Looking for a target density among crystals that contain tantalum

Here's the question. We have 12 crystals that contain tantalum. Which one has a density of 12.3 g/cm³, within 0.3 g/cm³? We calculate the density with r2SCAN in VASP, one candidate at a time.

What we know going in is the mean atomic mass of every candidate:

```
candidate           mean atomic mass (u)
Ta5CN4 (R-3m)                         97
Ta2VMoC4 (C2/m)                       70
Ta3VW2N6 (Pmm2)                       87
HfTa (P-3m1)                         180
HfTaN (P4/nmm)                       124
Ta2WMo3C3N3 (P31m)                    76
YTaSe4 (C2/c)                         98
Ta3Nb5 (Pmmm)                        126
TaNb2N3 (P-62m)                       68
TaNb4P5 (Amm2)                        71
ZrTaNb2N4 (P4mm)                      64
TaPtGe (P4/nmm)                      150
```

For crystals that contain tantalum, a higher mean atomic mass mostly goes with a higher density. That is what earlier results show. So it guides our choice.

We start with HfTa. Its density comes out at 14.8 g/cm³.

Above target. Next is TaPtGe, whose mean atomic mass is lower, at 150 u. We get 14.6 g/cm³.

Too high. So next we want a lower mean atomic mass. That's HfTaN, at 124 u. It gives 14.3 g/cm³.

That's above the target. We go for a lower mean atomic mass: Ta5CN4, with 97 u. Result: 14.9 g/cm³.

The rule of thumb didn't hold for Ta5CN4. Its result is further from the target. The mean atomic mass alone doesn't decide it. We carry on. Result too high. Next candidate ZrTaNb2N4, mean atomic mass 64 u, lower than before. Result 9.7 g/cm³.

Linear estimate: a mean atomic mass of about 80 u. Closest remaining: Ta2WMo3C3N3, at 76 u. Value: 12.2 g/cm³.

That matches 12.3 g/cm³. This is the one. It took six runs.